## Tuning the minimum direct gap of Na3Sb (P6_3/mmc) through the thickness of a film with (0001) faces

At which thickness of a film with (0001) faces does the minimum direct gap of Na3Sb (P6_3/mmc) reach 0.651 eV, within 0.005 eV? Calculations with PBE+D3(BJ) in CP2K should answer this. The crystal structures were relaxed beforehand with r2SCAN. Calculations can be done at 4.8, 9.5, 14.3 and 19.1 Å and at no other setting.

The search begins at 19.1 Å, with a result of 0.548 eV. We started at the end of the range, and the result came out too low. That leaves settings on one side only. Next is 14.3 Å, which gives 0.585 eV. Closer, but not there yet. We continue to 9.5 Å and get 0.627 eV. That was the right way, though not far enough. A run further on, at 4.8 Å, gives 0.651 eV. This meets the target, and we stop.